Maximum atomic spin moment of Sr2NbRuO6 (P4/mmm) as a function of biaxial strain in the (001) plane

The aim is to find the biaxial strain in the (001) plane for which Sr2NbRuO6 (P4/mmm) has a maximum atomic spin moment of 0.959 μB, with a tolerance of 0.006 μB. Each run is a calculation with PBE in VASP. Keep in mind that runs exist for 0, +1, +2 and +3 % only.

The first run, at 0 %, gives 0.881 μB. With the first run at the edge of the range and its value too low, there is just one direction left. We continue with +1 % and obtain 0.906 μB. The last two runs, joined by a straight line, point to about +3.1 %. The nearest available setting is +3 %. It gives 0.992 μB. Drawing a straight line through the last two results, we expect the target at about +2.2 %. The run at +2 %, the nearest setting we can use, gives 0.959 μB. That is close enough to the target of 0.959 μB, and the search ends after four runs.

The runs described so far are summarised below, in the order in which they were made.

```
strain (%),max. spin moment of an atom (μB)
0,0.881
1,0.906
3,0.992
2,0.959
```